Calculations with RPBE in GPAW 26.7.0 are made for one candidate after another, to find which of 11 films with (110) faces has an ionisation energy of 4.17 eV within 0.10 eV. Before these calculations, the structures were relaxed with PBE, which is not the method used here.

The band gap of every candidate is known from previous calculations and is tabulated as follows.

| candidate | crystal structure | film | band gap (eV) |
|---|---|---|---|
| BeS(110) | zinc blende | 5.2 Å | 3.92 |
| SnPbTe2(110) | P4/mmm | 19.4 Å | 0.68 |
| ZnS(110) | zinc blende | 9.6 Å | 2.48 |
| ZrSnSe4(110) | Imma | 5.4 Å | 0.68 |
| SiGeO4(110) | C222_1 | 15.2 Å | 4.24 |
| ZrTiO4(110) | Pmc2_1 | 3.6 Å | 3.54 |
| Mg5Zn2O7(110) | – | 10 Å, Zn at the surface | 1.20 |
| Si(110) | Ia-3 | 9.4 Å, H-capped | 0.55 |
| SiSn(110) | zinc blende | 4.3 Å, H-capped | 2.07 |
| NaAgO(110) | half-Heusler | 6.0 Å | 0.50 |
| BN(110) | zinc blende | 11.5 Å | 2.53 |

Within films with (110) faces, earlier data show that crystals with a larger band gap mostly also have a higher ionisation energy. This is used to direct the search.

1. For the first candidate, SiSn(110), the ionisation energy is found to be 4.88 eV.
2. This is too high, so a crystal with a smaller band gap is taken next: Mg5Zn2O7(110), whose band gap is 1.20 eV. It gives 5.47 eV.
3. The result for Mg5Zn2O7(110) does not follow the rule of thumb and lies further from the target. Factors other than the band gap must matter, so the search is continued. As the value is above the target, NaAgO(110) is tried next, having a smaller band gap (0.50 eV). It yields 3.73 eV.
4. The result falls short of the target, so the search turns to a larger band gap. With SnPbTe2(110), whose band gap is 0.68 eV, the value is 4.17 eV.

This crystal is the one sought, and the search ends here.